Which of the indium-doped crystals has the wanted change in volume per atom

This record follows a search through 13 indium-doped crystals for a change in volume per atom of 1.07 %, within 0.05 %. Each candidate is calculated in turn with HSE06, using the unnamed code. For each candidate, the distance to the site's neighbours from earlier calculations is as follows.

```
candidate     crystal structure                      defect  mean distance to neighbours (Å)
ScVO4                    I4_1/a  In-doped, cell of 24 atoms                           2.0832
Ta2GaC                 P6_3/mmc  In-doped, cell of 32 atoms                           2.9962
Al4C3                      R-3m  In-doped, cell of 63 atoms                           2.0602
MgTe                        R3m  In-doped, cell of 42 atoms                           2.9871
TiAg                     P4/nmm  In-doped, cell of 32 atoms                           2.9630
AlCo                  CsCl type  In-doped, cell of 32 atoms                           2.5135
TaGe2                    P6_222  In-doped, cell of 27 atoms                           2.8484
Mg2CdHgTe4                 P3m1  In-doped, cell of 32 atoms                           2.8968
GaAgTe2                   I-42d  In-doped, cell of 32 atoms                           2.7950
ZnCu2GeS4                Pmn2_1  In-doped, cell of 32 atoms                           2.4457
La2Zn2SbAsO2               P4mm  In-doped, cell of 32 atoms                           2.9225
Zn3N2                      Ia-3  In-doped, cell of 40 atoms                           2.1823
Sc4GaPt3                   R-3m  In-doped, cell of 32 atoms                           3.0659
```

We rely on a trend seen in earlier results for indium-doped crystals. Those with a larger distance to the site's neighbours mostly have a smaller change in volume per atom.

For the first candidate, In-doped Mg2CdHgTe4, the change in volume per atom comes out as 1.25 %.

The value is too high, which points to a larger distance to the site's neighbours. The next choice, In-doped La2Zn2SbAsO2 at 2.9225 Å, yields 1.81 %.

With In-doped La2Zn2SbAsO2 the value moved the wrong way, despite its distance to the site's neighbours. Other factors matter too, and the search goes on. Since the result exceeds the target, the next choice is In-doped Sc4GaPt3, whose distance to the site's neighbours of 3.0659 Å is larger. It yields 1.05 %.

That matches the target of 1.07 %, so this crystal is the one sought.